At what biaxial strain in the (001) plane does the in-plane stress of MgZnBi4O12 (Pm) reach −3.365 GPa, within 0.300 GPa? We answer this with PBEsol calculations in the unnamed code. Runs are limited to -1.6, -0.8, +0.8 and +1.6 %, and no intermediate settings are available.

Starting at +0.8 %, we obtain 1.562 GPa.

Physically, more stretching needs more tensile stress. As the value so far is too high, the next run was made with −1.6 %, which yields −3.441 GPa.

The target value is thus reached within the tolerance, and the search ends at this point.

The interpolated setting for exactly −3.365 GPa is about −1.564 %.